Target: a volume per atom of 14.21 Å³ ± 0.03 Å³ for TaV2 (cubic Laves). Runs with PBEsol in Quantum ESPRESSO vary the biaxial strain in the (001) plane until the target is met. Runs are possible only at -4.5, -3, -1.5 and 0 %.

The first run, at 0 %, gives 14.58 Å³. With the value too high, the search turns to -1.5 %, because stretching a crystal usually gives it more volume. The run gives 14.42 Å³.

By a straight line through the two latest runs, the target falls at about -3.5 %. The closest setting, -3 %, yields 14.22 Å³. That is within the tolerance. The search ends after three runs.